# Locating a crystal with a set band gap among crystals that contain sulfur

Objective: a band gap of 4.058 eV ± 0.100 eV among 14 crystals that contain sulfur. Method: HSE06@PBE in GPAW, one candidate per run. Prior to these calculations, all structures had been relaxed with PBE. Values of mean atomic mass, available for all candidates, are given in the following table.

| candidate | mean atomic mass (u) |
|---|---|
| SnPb2Se2S (P3m1) | 121 |
| Sr2SBr2 (Ibam) | 73 |
| Cd3HgSe2S2 (Cm) | 95 |
| AgBS2 (I-42d) | 46 |
| Li2NbSbS6 (R3) | 42 |
| AgAsS2 (R-3m) | 62 |
| Zn6Se5S (Cm) | 68 |
| NaLiSO4 (P6_3) | 18 |
| K4SeS4 (P-43m) | 40 |
| Mg3Cd3Te2SeS3 (P31m) | 70 |
| Zn8SeS7 (Pm) | 52 |
| TlReS4 (I4_1/amd) | 86 |
| Li8SeS3 (Pm-3m) | 19 |
| Na4GeCS6 (Cm) | 31 |

The choice of candidates follows a trend seen earlier for crystals that contain sulfur. Where the mean atomic mass is higher, the band gap is mostly smaller. Starting with AgAsS2, the calculated band gap is 0.933 eV. Below target. The next candidate, NaLiSO4, has a lower mean atomic mass of 18 u and returns 6.575 eV. Linear estimate from the last two points: mean atomic mass about 38 u. The closest remaining candidate is K4SeS4, at 40 u, which yields 1.796 eV. Fitting a straight line to the last two results gives a mean atomic mass near 30 u. Na4GeCS6, with 31 u, is closest among those left and returns 2.345 eV. Too low. Moving to a lower mean atomic mass, Li8SeS3 (19 u) is calculated and yields 3.993 eV. This crystal meets the target, and no further candidates need to be checked.